## A search of crystals that contain lanthanum for a given shear modulus

The task is to find a crystal with a shear modulus of 74.0 GPa, within 3.0 GPa, among 14 crystals that contain lanthanum. The shear modulus of each candidate is computed separately with r2SCAN in the unnamed code. Values of formation energy for the candidates, known from earlier calculations, are given in the table.

| candidate | formation energy (eV/atom) |
|---|---|
| LaTaO4 (P2/c) | -3.519 |
| La3TeS2 (I4/mmm) | -2.157 |
| LaSc2S4I (P4/mmm) | -2.073 |
| LaAg3B2 (P6/mmm) | 0.427 |
| CaLa2MnO6 (R-3) | -3.181 |
| LaAlGe (I4_1md) | -0.806 |
| La2ZrHfO7 (Imma) | -3.827 |
| KLaSn2O6 (P4/mmm) | -2.370 |
| La4Se3S (Pm-3m) | -2.295 |
| La3Te2S (I4/mmm) | -1.988 |
| LaSb (rock salt) | -1.536 |
| LaTaSi2O8 (I-4m2) | -3.079 |
| KLaSn2O6 (Pmm2) | -2.370 |
| La2ScAlO6 (R-3) | -3.711 |

The choice is guided by a trend seen in earlier results for crystals that contain lanthanum: a higher formation energy mostly comes with a lower shear modulus. The first candidate is La4Se3S. Its shear modulus comes out as 36.5 GPa. The result falls short of the target. We therefore choose La2ZrHfO7, whose formation energy is lower (-3.827 eV/atom), and obtain 91.9 GPa. From the last two results, a linear estimate gives a formation energy of roughly -3.332 eV/atom. Among the candidates left, CaLa2MnO6 is nearest with -3.181 eV/atom. The result is 54.2 GPa. A straight line through the last two results puts the target at a formation energy of about -3.520 eV/atom. Of the remaining candidates, LaTaO4 comes nearest (-3.519 eV/atom). It gives 63.1 GPa. This is too low, so a crystal with a lower formation energy is tried next: La2ScAlO6, whose formation energy is -3.711 eV/atom. It gives 71.7 GPa. This is the required crystal. The search took five runs.